At which biaxial strain in the (10-10) plane does the in-plane stress of MnS (NiAs type) come to -0.583 GPa, within 0.100 GPa? Calculations with PBEsol in Quantum ESPRESSO 7.5 are used to answer this. Calculations are available only at the following settings: -1, -0.5, +0.5 and +1 %.

The search begins at +0.5 %, which gives 0.497 GPa. Because more stretching needs more tensile stress, a value that is too high points the search towards -1 %, where the result is -1.137 GPa. On a straight line through the two latest runs, the target falls at about -0.49 %. At -0.5 %, the nearest setting, the value is -0.534 GPa. This value is acceptable, being within the tolerance, and the search concludes with three runs in all.